## Adjustment of biaxial strain in the (001) plane to reach the required Fermi velocity of MnNiSb (half-Heusler)

For MnNiSb (half-Heusler), the biaxial strain in the (001) plane was sought at which the Fermi velocity equalled 7.97 ×10⁵ m/s to within 0.01 ×10⁵ m/s. All runs used PBEsol in GPAW. The available runs covered 0, +0.75, +1.5 and +2.25 %, and nothing in between or beyond.

Run one was done at +0.75 % and gave 8.08 ×10⁵ m/s. This was too high. With only one run, the direction was not yet known, so a second run was made at +2.25 %. It gave 7.97 ×10⁵ m/s. That value lay within the tolerance, and the search was closed.